The task is to identify, among 14 crystals of three elements, one with an effective electron mass of 0.424 mₑ within 0.020 mₑ. Calculations with r2SCAN in VASP are carried out for one candidate at a time. All calculations start from structures that had previously been relaxed with PBE.

The band gap of each candidate is known from earlier calculations and is listed below.

```
candidate,structure,band gap (eV)
LuYO3,R3c,5.123
Zn2TeSe,P3m1,0.921
RbAlO2,Pna2_1,4.442
LuBiO3,P3m1,2.350
Ba2Br2O,Cmmm,3.300
YGaO3,P3m1,1.596
AlIn5N6,P31m,0.513
MgSiO3,R32,5.655
B2PN,R3m,0.505
Zn5SeS4,R3m,2.000
LaTaO4,P-4m2,2.388
HfGeO3,Amm2,2.831
PbAs2S4,Pnma,0.953
MgZn3O4,P3m1,1.539
```

Within crystals of three elements, earlier results suggest that the effective electron mass is mostly larger where the band gap is larger. The candidates are chosen with this in mind.

The first candidate is Zn5SeS4, whose effective electron mass comes out as 0.176 mₑ. The last result is too low, so a crystal with a larger band gap was taken next: Ba2Br2O, with a band gap of 3.300 eV. It gave 0.608 mₑ. From a linear estimate through the last two points, a band gap of about 2.746 eV is expected to meet the target. HfGeO3, with 2.831 eV, lies closest, and it gave 0.556 mₑ. Because the result is too high, a candidate with a smaller band gap followed, namely LuBiO3 with 2.350 eV. The calculated value is 0.413 mₑ. This identifies the crystal sought, and no further candidates need to be examined.